Using G0W0@HSE06 in VASP, I calculate the band gap of 11 crystals that contain yttrium one at a time until one gives 5.53 eV within 0.20 eV. Before these calculations, the structures were relaxed with HSE06.

Below, the candidates are listed with their known mean atomic mass.

| candidate | structure | mean atomic mass (u) |
|---|---|---|
| LaY2Sc3O9 | Cm | 39.7 |
| YAlO3 | cubic perovskite | 32.8 |
| LaYAl2O6 | P4/mmm | 37.8 |
| Y2O3 | P-3m1 | 45.2 |
| Y2ScAlO6 | C2/m | 34.6 |
| YCuSeO | P4/nmm | 61.9 |
| YN | rock salt | 51.5 |
| YBiO3 | P-3m1 | 69.2 |
| YCuSO | P4/nmm | 50.1 |
| Y4Cu4SeS3O4 | I4mm | 53.1 |
| YBiO3 | P3m1 | 69.2 |

I chose candidates with this in mind: among crystals that contain yttrium, earlier results show that the band gap is mostly smaller where the mean atomic mass is higher. YCuSeO comes first, and its band gap is 2.39 eV. The last result falls short, so I turn to LaY2Sc3O9, whose mean atomic mass of 39.7 u is lower. This gives 5.51 eV. So this crystal is the one I was looking for, found after two runs.